Goal: find the strain along [010] under uniaxial stress at which MnFeNi (Cm) has a maximum atomic spin moment of 1.89 μB, within 0.01 μB. We use PBE calculations in VASP 6.6.1. Values are available at -1.5, -0.75, 0, +0.75 and +1.5 %. Other settings have no entries.

At 0 %, the first run gives 1.92 μB. This is too high. One run does not show which way to go, so a second run is made at +0.75 %. It gives 1.95 μB. The last two runs give a linear estimate of about −0.75 %. The next run is at −0.75 %, the nearest available setting. It gives 1.89 μB. The target is met at −0.75 %, with 1.89 μB, after three runs.

All runs from this search are listed below in the order they were made.

| strain (%) | max. spin moment of an atom (μB) |
|---|---|
| 0 | 1.92 |
| 0.75 | 1.95 |
| −0.75 | 1.89 |